The goal is a density of 8.01 g/cm³, within 0.01 g/cm³, for ZrHfO4 (P-4m2). The setting to adjust is the strain along [110] under uniaxial stress, and each run uses PBE in VASP 6.6.1. Runs can only be set up at the following settings: 0, +1, +2 and +3 %.

A first calculation at 0 % yields 8.11 g/cm³. So far the result is too high, and it is known that stretching a crystal usually lowers its density. The search therefore continues with +1 % and obtains 8.06 g/cm³.

From a linear estimate based on the last two runs, the target lies near +2.0 %. The closest setting we can use is +2 %, giving 8.01 g/cm³. This result lies within the tolerance, and the search ends here.